Target: a minimum direct gap of 1.21 eV, within 0.07 eV. Candidates: 17 crystals that contain selenium. Method: PBE+D3(BJ) in GPAW, one calculation per candidate. The geometries come from an earlier relaxation with PBEsol.

Here is the mean atomic mass of every candidate, which is known beforehand.

| candidate | structure | mean atomic mass (u) |
|---|---|---|
| Al2Ag2SeS3 | C2 | 56 |
| Mg6Cd2Se3S5 | P3m1 | 48 |
| ZnGa2Se4 | I-4 | 74 |
| MgZn2CdSe4 | Amm2 | 73 |
| Zn2TeSe | P3m1 | 84 |
| Cd2SeS | P3m1 | 84 |
| CdHgSnSe4 | I-4 | 107 |
| AlGaSe3 | Cm | 67 |
| Mg4Se3S | Pm | 46 |
| ZnBeSe2 | R3m | 58 |
| AlGaIn2Se6 | Cm | 80 |
| Zn2CdSe2S | P3m1 | 72 |
| Zn3Se2S | Cmc2_1 | 64 |
| ZnCdSe2 | R3m | 84 |
| Zn3SeS2 | P3m1 | 57 |
| InSe | Pnnm | 97 |
| Cd8Se7S | Pm | 93 |

Previous results for crystals that contain selenium point to a simple pattern. Where the mean atomic mass is higher, the minimum direct gap is mostly smaller, and the search follows that.

We start with Zn3Se2S. Its minimum direct gap comes out at 1.69 eV. The result is above the target. Moving to a higher mean atomic mass, we try ZnGa2Se4 (74 u), which gives 1.58 eV. That is too high, so a crystal with a higher mean atomic mass is next: Cd2SeS, whose mean atomic mass is 84 u. It gives 0.79 eV. A linear estimate from the last two results points to a mean atomic mass of about 79 u. The closest remaining candidate is AlGaIn2Se6 (80 u), which gives 1.21 eV. That matches 1.21 eV closely enough, so this crystal is the one.